This search looks for the biaxial strain in the (001) plane at which the density of AlIn3P4 (P-43m) equals 4.327 g/cm³, with a tolerance of 0.009 g/cm³. The calculations are done with r2SCAN in the unnamed plane-wave code. Calculations are available only at -2.4, -1.2, 0, +1.2 and +2.4 %.

Starting at 0 %, the calculation returns 4.229 g/cm³.

The current result is too low, and stretching a crystal usually lowers its density. This points to -2.4 % as the next setting. The run there gives 4.331 g/cm³.

This meets the tolerance. The search is complete.

For exactly 4.327 g/cm³, interpolation between the runs suggests a setting of about -2.31 %.